## A search of phosphorus-doped crystals for a given change in volume per atom

The target is a change in volume per atom of 3.77 %, within 0.20 %, among 10 phosphorus-doped crystals. Calculations with PBEsol in the unnamed plane-wave code were done for one candidate at a time. The table below lists the distance to the site's neighbours of each candidate, taken from earlier calculations.

| candidate | crystal structure | defect | mean distance to neighbours (Å) |
|---|---|---|---|
| Ga3InAs4 | R3m | P-doped, cell of 48 atoms | 2.404 |
| ZnGa2O4 | spinel | P-doped, cell of 28 atoms | 2.281 |
| TiSiC2 | P3m1 | P-doped, cell of 48 atoms | 2.246 |
| Sb4SeS5 | P2_1/m | P-doped, cell of 40 atoms | 2.594 |
| CdHgSeS | Pmm2 | P-doped, cell of 32 atoms | 2.464 |
| NbC | rock salt | P-doped, cell of 54 atoms | 2.403 |
| Sr3MnN3 | P6_3/m | P-doped, cell of 28 atoms | 2.114 |
| Si2Ge2SnC | P3m1 | P-doped, −2% biaxial strain in the (0001) plane, cell of 24 atoms | 2.292 |
| IrSnSe | P2_1/c | P-doped, cell of 36 atoms | 2.474 |
| AgSbS | Pnma | P-doped, cell of 24 atoms | 2.421 |

In earlier results for phosphorus-doped crystals, the distance to the site's neighbours and the change in volume per atom mostly move in opposite directions, with a larger distance to the site's neighbours going with a smaller change in volume per atom, and this guided the choice. The first candidate is P-doped NbC, and its change in volume per atom comes out as 1.66 %. As this is too low, a crystal with a smaller distance to the site's neighbours was needed, and P-doped TiSiC2, at 2.246 Å, gives 2.07 %. The value is below the target, so the next candidate has a smaller distance to the site's neighbours. This is P-doped Sr3MnN3 (2.114 Å), which gives 4.96 %. The search therefore ended without a match. On the basis of the results so far and the rule guiding the search, the crystal being sought should have a distance to the site's neighbours between 2.114 Å and 2.246 Å, yet none of the untried candidates falls within that range. The closest result was that of P-doped Sr3MnN3, at 4.96 %.